# Locating a target effective hole mass among crystals that contain zinc

One candidate at a time, the effective hole mass of 10 crystals that contain zinc is calculated with PBEsol in VASP 6.6.1 until one lies within 0.02 mₑ of 0.10 mₑ.

Listed below is the minimum direct gap of every candidate, as obtained in earlier calculations.

| candidate | structure | minimum direct gap (eV) |
|---|---|---|
| MgZn4Se5 | R3m | 1.34 |
| Zn5Te3Se2 | I-4m2 | 0.96 |
| CaZn2Cd3S6 | P3m1 | 1.38 |
| Zn4Cd3SnO8 | Cm | 1.22 |
| SrZn2AsP | P3m1 | 0.54 |
| Zn3CdHg2S6 | Cm | 0.71 |
| Zn2HgSe3 | Imm2 | 0.30 |
| ZnCd3Se4 | P3m1 | 0.55 |
| Zn2Pb2TeSe3 | Pm | 0.94 |
| MgZn5O6 | P31m | 1.09 |

For crystals that contain zinc, earlier results point to a link: a larger minimum direct gap usually comes with a larger effective hole mass. The search uses this as a guide. First in line is Zn5Te3Se2, whose effective hole mass is 0.19 mₑ. Too high. Next comes Zn2Pb2TeSe3, whose minimum direct gap is smaller, at 0.94 eV, and its result is 0.64 mₑ. Moving away from the target, the result for Zn2Pb2TeSe3 goes against the rule of thumb, and the minimum direct gap is evidently not all that counts. The search goes on. With the result too high, Zn2HgSe3 is chosen for its smaller minimum direct gap of 0.30 eV. It yields 0.09 mₑ. Its value matches the target of 0.10 mₑ within the tolerance, so the search ends here.